Adjusting pressure to reach a target volume per atom for CdPbO2 (P4mm)

Question: at which pressure does the volume per atom of CdPbO2 (P4mm) reach 15.45 Å³, within 0.10 Å³? Answered with rev-vdW-DF2 calculations in VASP 6.6.1. Runs are limited to 0, 1.5, 3, 4.5 and 6 GPa.

At 0 GPa the calculation gives 17.83 Å³. Current value: too high. It is known that pressure lowers the volume per atom. This points to 1.5 GPa as the next setting, and it gives 16.94 Å³.

Drawing a straight line through the last two results gives about 4.0 GPa. 4.5 GPa is the nearest setting and yields 15.88 Å³. On a straight line through the last two runs, the target falls at about 5.7 GPa. The run at 6 GPa, closest to that, gives 15.49 Å³. That lies close enough to the target of 15.45 Å³, and the search stops here after four runs.